Tuning the in-plane stress of Sn2SeS3 (R-3m) through the biaxial strain in the (0001) plane

To see where the in-plane stress of Sn2SeS3 (R-3m) comes to -1.275 GPa within 0.200 GPa, I varied the biaxial strain in the (0001) plane and calculated each case with SCAN+rVV10 in VASP 6.6.1. Of all the settings, only -2.4, -1.2, +1.2 and +2.4 % are open to me for runs.

The first calculation was at -2.4 %. It came out at -2.477 GPa. The value so far was too low. Since more stretching needs more tensile stress, I knew which side to go to, and the next run at -1.2 % gave -1.243 GPa.

This is close enough to -1.275 GPa, and the search ended with that run. Exactly -1.275 GPa should be reached near -1.23 %, interpolating between the results.